We seek, among 12 crystals of space group P3m1, a crystal whose minimum direct gap is 0.992 eV to within 0.060 eV. Each candidate is calculated in turn using PBEsol in GPAW.

Earlier calculations give the following values of mean nearest-neighbour distance for the candidates.

| candidate | mean nearest-neighbour distance (Å) |
|---|---|
| ZnBeSe2 | 2.285 |
| GaInP2 | 2.423 |
| MgCd2Se3 | 2.600 |
| B3SbAsP | 2.042 |
| SrCeO3 | 2.284 |
| Mg2Zn3HgS6 | 2.367 |
| Zn6Te3Se2S | 2.458 |
| Cd2PbTe3 | 2.850 |
| SrInAs | 2.874 |
| Mg2AsI | 2.694 |
| Ga3AlN4 | 1.942 |
| ScInO3 | 2.111 |

For crystals of space group P3m1, earlier results indicate that the minimum direct gap is mostly smaller where the mean nearest-neighbour distance is larger. The choice of candidates follows this trend.

1. A first calculation, for Zn6Te3Se2S, yields a minimum direct gap of 0.439 eV.
2. This is too low, so a crystal with a smaller mean nearest-neighbour distance is tried next: ScInO3, whose mean nearest-neighbour distance is 2.111 Å. It gives 2.228 eV.
3. Linear estimate from the last two points: a mean nearest-neighbour distance of about 2.351 Å. The closest remaining candidate is Mg2Zn3HgS6, at 2.367 Å, which gives 1.048 eV.

The result meets the target of 0.992 eV, so this is the crystal that was looked for.